Calculations with PBEsol in GPAW 26.7.0 are used to determine the biaxial strain in the (11-20) plane at which the minimum direct gap of Ba2TeO (R-3m) comes to 1.377 eV, within a tolerance of 0.007 eV. It should be kept in mind that the geometries come from a prior relaxation with PBE. In answering it, we can draw only on calculations at -0.75, 0, +0.75 and +1.5 %, the settings at which runs are possible.

A first calculation at 0 % returns 1.442 eV.
The value so far lies above the target. Since one run cannot show the direction to go, we try −0.75 % next and obtain 1.452 eV.
The last step went the wrong way, so the next run is at +0.75 %, on the other side. It gives 1.379 eV.
Since this is within the tolerance, no further runs are needed, and the search ends after three runs.